The aim is to find the pressure at which ZnSnO2 (Pm) attains a volume per atom of 12.5 Å³ (tolerance 0.1 Å³). Calculations with r2SCAN in VASP are used to answer this. Calculations are available only at the following settings: 0, 4, 8 and 16 GPa.

The run at 0 GPa returns 15.1 Å³. At this stage the result is too high. It is known that pressure lowers the volume per atom. The search therefore moves to 4 GPa, where the value is 14.0 Å³. From the last two runs, a linear estimate puts the target at approximately 9.5 GPa. The nearest setting that can be used is 8 GPa, which gives 13.3 Å³. On a linear estimate from the last two runs, about 12.6 GPa is required. The run at 16 GPa, closest to this, gives 12.5 Å³. The target of 12.5 Å³ is met at 16 GPa, with 12.5 Å³. The search took four runs.